## The Young's modulus of crystals of space group Cmmm and the search for a target value

This section identifies which of 16 crystals of space group Cmmm has a Young's modulus of 122 GPa, within 10 GPa. We calculated candidates one by one with PET-OMat-S in UPET 0.3.1. For each candidate, the volume per atom is known from earlier calculations, as shown in the following table.

| candidate | volume per atom (Å³) |
|---|---|
| Y2MgCdNi | 23.44 |
| Ce2GaSb4As | 25.04 |
| In3Ni2Ag | 19.34 |
| GaIn3 | 25.28 |
| Ir2RuWO8 | 11.17 |
| MnFe2Co | 11.28 |
| V8N5 | 10.13 |
| ZrMo3N4 | 10.56 |
| YNbO4 | 13.66 |
| Al3FeNi4 | 11.90 |
| TiW2MoSi8 | 13.73 |
| MnFe2Ni9 | 11.11 |
| CoNi2Pt | 12.23 |
| HfV3O8 | 10.90 |
| TiVSi2 | 13.84 |
| Cr5Ni | 11.48 |

We guided the choice by a trend seen in earlier results for crystals of space group Cmmm. Those with a larger volume per atom mostly show a lower Young's modulus.

Y2MgCdNi was calculated first. It gives 65 GPa. The result falls short of the target. In3Ni2Ag, with its smaller volume per atom of 19.34 Å³, gives 91 GPa. A linear estimate places the target near a volume per atom of 14.45 Å³. The closest remaining candidate is TiVSi2, with 13.84 Å³, which gives 156 GPa. The search ends here with no result. The volume per atom sought lies between 13.84 Å³ and 19.34 Å³, as follows from the computed values and the search rule. None of the uncomputed candidates falls in this window. The closest result remains that of In3Ni2Ag, at 91 GPa, against a target of 122 GPa.